An in-plane stress of 6.525 GPa, within 0.700 GPa, was sought for MnCr3Si4 (R3) by varying the biaxial strain in the (0001) plane. All runs were performed with LDA in GPAW. The settings available for the runs are limited to -1.6, -0.8, +0.8 and +1.6 %.

The calculation at -0.8 %, the first of the series, gave -3.791 GPa.

Because more stretching needs more tensile stress, a value that is too low indicates on which side the next setting should lie. Accordingly, +1.6 % was tried, with a result of 6.731 GPa. As this falls within the tolerance, no further settings were examined.